**Finding the share of S replaced by Se that gives Mg2TeS (P-6m2) a target mean nearest-neighbour distance**

For Mg2TeS (P-6m2), we look for the share of S replaced by Se at which the mean nearest-neighbour distance comes to 2.8197 Å within 0.0040 Å. All runs use PET-OMAD-S and are done in UPET. Runs can be done at 0, 33.3, 66.7 and 100 %, but not at any setting in between or beyond.

The search begins at 66.7 %, with a result of 2.7621 Å.
The value is below the target, but one run alone cannot tell us which way to move. A second run at 100 % gives 2.8212 Å.
This lies within the tolerance, and we stop here after two runs.